At which share of Li replaced by Cs does the bulk modulus of LiF (rock salt) come to 27.6 GPa, within 0.8 GPa? PBEsol calculations in VASP were used to find out. The calculations could be set up at 0, 25, 50, 75 and 100 % and at no other settings.

The search started at 50 %, which gave 31.5 GPa. Too high. A further run at 0 % was made to establish the direction and returned 74.6 GPa. The last step went the wrong way, so the next run was at 75 %, on the other side. It gave 28.1 GPa. This was within the tolerance, and the search ended after three runs.

All runs from the steps above were collected in the table below, earliest first.

| share replaced (%) | bulk modulus (GPa) |
|---|---|
| 50 | 31.5 |
| 0 | 74.6 |
| 75 | 28.1 |